Screening crystals of space group R3 that contain oxygen for a specified density

The aim here is to identify, among 11 crystals of space group R3 that contain oxygen, a crystal whose density equals 6.39 g/cm³ within 0.20 g/cm³. Candidates are calculated one after another with MACE-MPA-0 in MACE. The following table lists the candidates together with their known mean atomic mass.

```
candidate   mean atomic mass (u)
Mn2CdSnO6                  43.70
Zr2FeCuO6                  39.78
MgZnSiGeO6                 28.64
VAl3O6                     22.79
LuAl2GaO6                  39.47
Y2GaInO6                   45.83
NaHf2BiO6                  68.49
YSc3O6                     31.98
FeRuBi2O6                  67.09
NbAg2BiO6                  61.36
YCr2BiO6                   49.79
```

Among crystals of space group R3 that contain oxygen, a higher mean atomic mass has in earlier results mostly gone together with a higher density. The search draws on this tendency.

Y2GaInO6 is calculated first and gives 5.77 g/cm³.

Since the value falls short of the target, the next candidate should have a higher mean atomic mass. The choice falls on YCr2BiO6 (49.79 u), which gives 6.40 g/cm³.

With this value, the crystal meets the target of 6.39 g/cm³ and the search is complete after two runs.